Which of 8 crystals that contain aluminium has a minimum direct gap of 8.8 eV, within 0.1 eV? The minimum direct gap is calculated with G0W0@PBE in VASP, one candidate at a time. Structural relaxation had been carried out earlier with PBEsol, not with the method of these calculations. The following table lists the mean atomic mass of each candidate, which is already known.

```
candidate          mean atomic mass (u)
Al3As2P (I-4m2)                   43.63
TaAlO4 (Cmmm)                     45.32
Y2AlInN4 (P3m1)                   46.96
Al3GaB2N6 (P3m1)                  21.36
Al2O3 (R-3c)                      20.39
AlAs (wurtzite)                   50.95
AlGa3AsP3 (P3m1)                  50.50
SrZrAl2O6 (I-42m)                 32.88
```

Earlier results for crystals that contain aluminium show that those with a higher mean atomic mass mostly have a smaller minimum direct gap. This guides the choice of candidates.

The calculation for Al3As2P, the first candidate, gives a minimum direct gap of 2.5 eV.

The value lies below the target. The next candidate has a lower mean atomic mass: Al3GaB2N6, at 21.36 u, which gives 5.0 eV.

The result falls short of the target, so the search turns to a lower mean atomic mass. With Al2O3, whose mean atomic mass is 20.39 u, the value is 8.8 eV.

This lies within the tolerance of the target, and the crystal is the one looked for. The search ends after three runs.